Which of 8 crystals that contain gallium has a minimum direct gap of 1.2 eV, within 0.1 eV? The minimum direct gap is calculated with LDA in CP2K 2026.2, one candidate at a time. The mean atomic mass is already known for every candidate:

| candidate | structure | mean atomic mass (u) |
|---|---|---|
| YScGaN3 | I4mm | 40.9 |
| Ga2In2AsP3 | Pmm2 | 67.1 |
| GaTlS2 | P3m1 | 84.6 |
| Sc2AlGaSe6 | R3 | 66.0 |
| Zn2GaCuS4 | I-42m | 49.0 |
| Ga8Te2Se3S3 | P3m1 | 71.6 |
| GaInAsP | P-4m2 | 72.6 |
| La2AlGaO6 | C2/m | 47.1 |

For crystals that contain gallium, earlier results show mean atomic mass and minimum direct gap mostly moving in opposite directions. A higher mean atomic mass therefore points to a smaller minimum direct gap.

The search starts with Ga2In2AsP3, which gives 0.5 eV. Too low, so the search moves to a lower mean atomic mass and takes Sc2AlGaSe6 (66.0 u), which yields 1.2 eV. With this result, the crystal sought is found after two runs.